Among 13 crystals of two elements, a crystal is sought whose bulk modulus equals 107.1 GPa to within 5.0 GPa. Candidates are calculated one after the other with vdW-DF-C09 in SIESTA.

For each candidate, the mean nearest-neighbour distance has been obtained in earlier calculations. These values are as follows.

| candidate | structure | mean nearest-neighbour distance (Å) |
|---|---|---|
| CdSb2 | Pna2_1 | 2.7854 |
| ScAg | CsCl type | 2.9217 |
| LiLa | CsCl type | 3.2996 |
| InP | wurtzite | 2.5652 |
| BP | wurtzite | 1.9724 |
| CdSe | zinc blende | 2.6552 |
| LaZn | CsCl type | 3.1853 |
| LaCu | CsCl type | 3.0755 |
| PtTe2 | CdI2 type | 2.7210 |
| WS3 | ReO3 type | 2.3270 |
| HfO2 | I4_1/amd | 2.0566 |
| PtSe2 | CdI2 type | 2.5443 |
| AgPb | CsCl type | 3.1086 |

For crystals of two elements, earlier results indicate that the bulk modulus is mostly lower where the mean nearest-neighbour distance is larger. The choice of the next candidate follows this. A first calculation for CdSe yields 52.9 GPa. With the value too low, HfO2 is chosen next for its smaller mean nearest-neighbour distance of 2.0566 Å. Its result is 191.2 GPa. A straight line through the last two results puts the target at a mean nearest-neighbour distance of about 2.4206 Å. Of those left, WS3 comes nearest (2.3270 Å), and it gives 105.2 GPa. This crystal is therefore the one sought, and the search ends.